# Selecting from crystals of space group P3m1 by volume per atom

We look for a crystal among 10 crystals of space group P3m1 whose volume per atom is 26.25 Å³, to within 0.70 Å³. Each candidate is calculated in turn with optB88-vdW, using SIESTA 5.4.2.

Each candidate's mean atomic mass, which is known beforehand, is given below.

| candidate | mean atomic mass (u) |
|---|---|
| In2SbAs | 107 |
| In2SbN | 91 |
| Mn2PBr | 55 |
| Al4Se3S | 47 |
| Cd4Te2SeS | 102 |
| AlGaInAs3 | 73 |
| CdGe2SnO5 | 51 |
| In3P2N | 70 |
| TiHgCO | 69 |
| In2SbP | 96 |

For crystals of space group P3m1, previous results indicate that the volume per atom is mostly larger where the mean atomic mass is higher. This trend is used to choose candidates.

The first candidate is Al4Se3S, and its volume per atom comes out as 25.04 Å³. That is below the target, so we choose CdGe2SnO5, whose mean atomic mass of 51 u is higher. It gives 14.87 Å³. For CdGe2SnO5 the value moved the wrong way, which shows that the mean atomic mass is not the only factor. The search continues from here. To bring the value up, we go to a higher mean atomic mass. The candidate In2SbN, at 91 u, gives 25.58 Å³. This crystal therefore meets the requirement, which completes the search.